The search varies the share of Si replaced by Pb until the volume per atom of SiGe (zinc blende) matches 26.202 Å³ within 0.500 Å³, using PET-OMAD-S in UPET. Only the settings 0, 25, 50, 75 and 100 % are available for this search.

The first run, at 0 %, gives 21.203 Å³. The opening run takes the outermost setting and falls short of the target. No setting lies further out, so the next candidate is 25 %. It gives 23.417 Å³. A straight line through the two latest results meets the target near 56 %. The closest available setting is 50 %, which gives 25.935 Å³. This lies within the tolerance, so the search stops here.

All runs appear below in the sequence in which they were carried out.

| share replaced (%) | volume per atom (Å³) |
|---|---|
| 0 | 21.203 |
| 25 | 23.417 |
| 50 | 25.935 |